## Tuning the mean nearest-neighbour distance of HgZnTe2 (P-4m2) by biaxial strain in the (001) plane

Which biaxial strain in the (001) plane gives HgZnTe2 (P-4m2) a mean nearest-neighbour distance of 2.696 Å, within 0.001 Å? Runs with PBEsol in the unnamed code are used to find it. Runs are available only at 0, +0.5, +1 and +1.5 %.

The search starts at +1 %. The result is 2.692 Å.

So far the result is too low. Because stretching a crystal usually moves its atoms apart, the search moved to +1.5 %. That run gave 2.696 Å. No further runs are needed. The tolerance is met.